### Finding the pressure that gives Ag2Au3Pt4Sn3 (P-3m1) a target mean nearest-neighbour distance

At what pressure does the mean nearest-neighbour distance of Ag2Au3Pt4Sn3 (P-3m1) come to 2.7394 Å, within 0.0020 Å? To find out, we ran PET-OMAD-S calculations in UPET 0.3.1 at several settings. Because runs can only be done at 0, 3, 6 and 9 GPa, the question has to be settled at one of these settings.

The search begins at 0 GPa, where the value is 2.7482 Å. Our current value is too high. Physics points the way here: pressure usually brings the atoms closer together. Following that, we moved to 3 GPa and obtained 2.7381 Å. With that, the result sits within the tolerance of the target, and the search closes after two runs.